Using VASP 6.6.1 with PBEsol, the search determines the biaxial strain in the (001) plane at which the c-axis Drude plasma energy of TiAl3 (I4/mmm) equals 3.968 eV, within a tolerance of 0.005 eV. Calculations are limited to a fixed set of settings, namely -0.75, 0, +0.75 and +1.5 %.

At 0 %, the starting point, the result is 4.009 eV. As the result is too high and the direction of change is not yet known, the workflow tries +1.5 % next and obtains 3.926 eV. A straight line through the last two runs reaches the target at about +0.74 %. The nearest available setting is +0.75 %, which gives 3.967 eV. The result is within the tolerance, so the workflow accepts it and stops the search.